I wanted the pressure at which AlP (wurtzite) has a band gap of 1.784 eV, to within 0.004 eV. To find it, I ran LDA in PySCF. I used structures that had already been relaxed with PBEsol. Runs are possible at 0, 2, 4 and 8 GPa and at no other settings.

Starting at 0 GPa, I get 1.868 eV. The next run uses 2 GPa and gives 1.847 eV. I chose it because the first run, made at the extreme setting, gave a result that was too high, so only settings on one side were left.

Drawing a straight line through the last two results puts the target near 8.0 GPa. So next is 8 GPa, giving 1.786 eV. This lies within the tolerance, which ends the search after three runs.